At which thickness of a film with (10-10) faces does the density of states near the Fermi level of NiRu (R-3m) reach 1.85 states/eV per atom, to within 0.02 states/eV per atom? Calculations with PBE in VASP are used to find out. Runs are possible at 3.8, 4.5, 5.3 and 6 Å and at no other settings.

We begin at 5.3 Å, which gives 2.01 states/eV per atom.

That is too high, and one run does not show which way to go, so a second run is made at 6 Å. It gives 1.84 states/eV per atom. That is close enough to the target to count, and the search ends here.